Which of the crystals that contain selenium has the wanted density

Among 12 crystals that contain selenium, which one has a density of 6.2 g/cm³, within 0.2 g/cm³? Calculations with PBE in VASP 6.6.1 check one candidate at a time.

The candidates and their known mean atomic mass are listed here.

```
candidate            mean atomic mass (u)
Sc2GaInSe6 (P-3m1)                  74.83
Zr3HfSe8 (R-3m)                     90.33
Sc2PbB2Se7 (R32)                    72.63
Hg4Te3Se (R-3m)                    158.02
Ti2P4Se (P-6m2)                     42.66
Cd5Te2Se3 (Imm2)                   105.42
GePbSe2 (P4/mmm)                   109.44
Mg3Zn3Se5S (Cm)                     58.00
Hg5SeS4 (Immm)                     121.02
VSe2 (Pnnm)                         69.63
MgCu2SnSe4 (C2/m)                   73.25
Ag3Bi2SbSe6 (P-3m1)                111.43
```

For crystals that contain selenium, those with a higher mean atomic mass mostly have a higher density. This guides the choice.

We begin with Ti2P4Se and get 3.1 g/cm³.

That is too low. So a crystal with a higher mean atomic mass is next: Zr3HfSe8, with 90.33 u. It gives 6.3 g/cm³.

So this is the crystal we wanted. It meets 6.2 g/cm³.